We have 11 crystals that contain carbon and want one with a formation energy of -0.731 eV/atom, allowing 0.040 eV/atom. Calculations with MS-PBEl in VASP 6.6.1 are made for one candidate at a time.

Earlier calculations have already provided the mean nearest-neighbour distance for all candidates. They are collected in the following table.

| candidate | structure | mean nearest-neighbour distance (Å) |
|---|---|---|
| TiCrSiC3 | P3m1 | 1.93 |
| Ta6CN2 | P-31m | 2.16 |
| ZrTiCN | R3m | 2.22 |
| Ta2RuCN2 | Pm | 2.03 |
| Hf3TaSiC | Aem2 | 2.52 |
| TaWSi2C4 | P3m1 | 1.95 |
| V6CN2 | P-31m | 1.99 |
| Ni6Cu2C | Fm-3m | 2.01 |
| TiWSiC3 | P3m1 | 1.96 |
| In2Ni6C | Fm-3m | 2.07 |
| Si5C7 | Pm | 1.73 |

Earlier results for crystals that contain carbon show that those with a larger mean nearest-neighbour distance mostly have a lower formation energy. We use this to guide the choice.

The first candidate is TaWSi2C4, and its formation energy comes out as 0.186 eV/atom. The result is above the target. We therefore try ZrTiCN, with a larger mean nearest-neighbour distance of 2.22 Å, and obtain -1.295 eV/atom. A linear estimate from the last two results points to a mean nearest-neighbour distance of about 2.12 Å. Of those left, Ta6CN2 is nearest at 2.16 Å. It gives -0.741 eV/atom. This crystal meets the requirement, which completes the search.